We want the biaxial strain in the (001) plane at which Cs2BrCl (P4/mmm) has a strain normal to the plane of 0.655 %, to within 0.100 %. To find it we run PBEsol in CP2K at several settings. Runs are possible only at -3, -1.5, +1.5 and +3 %.

Starting point: +1.5 %, which gives -0.606 %.
Our last value was too low, and since a crystal that is stretched in a plane usually gets thinner across it, we know where to look next. The run at -1.5 % gives 0.722 %.
The result lies within the tolerance, and we stop the search at this point.